Using PBE in VASP, we searched for the biaxial strain in the (100) plane that brings the density of SrRuO3 (I4/mcm) to 6.491 g/cm³, with a tolerance of 0.008 g/cm³. The set of settings we were able to run comprises -2.4, -1.6, -0.8 and 0 % and nothing else.

The first run, at 0 %, gave 6.327 g/cm³. The value obtained so far was too low, and since stretching a crystal usually lowers its density, the search moved to -0.8 %, which gave 6.382 g/cm³. The last two runs, joined by a straight line, point to about -2.39 %. At -2.4 %, the nearest setting we could use, the calculation gave 6.491 g/cm³. Since this is within the tolerance, the search was complete.